Which biaxial strain in the (001) plane gives VWC2 (Pmm2) the right Fermi velocity

The question here is at which biaxial strain in the (001) plane the Fermi velocity of VWC2 (Pmm2) reaches 3.41 ×10⁵ m/s, within 0.02 ×10⁵ m/s. We'll answer it with PBEsol calculations in VASP 6.6.1. The runs are limited to -4.5, -3, -1.5 and 0 %, with nothing in between.

We start at 0 % and get 3.04 ×10⁵ m/s. Too low on the first try, and that was at the end of the range, so there is nothing further in that direction. We go to -1.5 %, which comes out at 3.09 ×10⁵ m/s.

Right direction, not enough. Next we try -3 %, further along, and get 3.24 ×10⁵ m/s. From a straight line through the last two runs, the target should be around -4.7 %. We run at -4.5 %, the nearest available setting, and get 3.42 ×10⁵ m/s. This result meets the target within the tolerance, and with four runs made, we're finished.